Dependence of the density of Si7C (Cm) on biaxial strain in the (001) plane

A target density of 2.58 g/cm³, with a tolerance of 0.01 g/cm³, is set for Si7C (Cm). The required biaxial strain in the (001) plane is located by calculations with Tersoff in LAMMPS 22 Jul 2025. Runs are restricted to -1.5, -0.75, 0, +0.75 and +1.5 %.

The search is started at 0 %, where 2.54 g/cm³ is obtained.

Because stretching a crystal usually lowers its density, and the value so far is too low, the search was moved to −1.5 %. A value of 2.58 g/cm³ was found. With this, 2.58 g/cm³ is reached within the tolerance, and no further setting is tried.